For CaTiO3 (I4/mcm), the share of O replaced by S is sought at which the volume per atom equals 19.968 Å³ within a tolerance of 0.500 Å³. The calculations use r2SCAN in the unnamed code. At settings other than 0, 16.7, 50, 83.3 and 100 %, no runs could be done.

The search begins at 0 %, where the result is 11.181 Å³. At the outermost setting the first result falls short of the target. The remaining candidates all lie on one side of it, so 16.7 % follows, with the result 13.989 Å³. By a linear estimate based on the last two runs, the target lies at about 52 %. The next run is therefore at 50 %, with the result 16.021 Å³. The direction was correct, the step too small. Continuing to 83.3 % gives 18.645 Å³. Since the result moved toward the target without reaching it, the next run is made further on, at 100 %. It yields 20.204 Å³. The result therefore agrees with the target of 19.968 Å³ within the tolerance, and no further run is needed.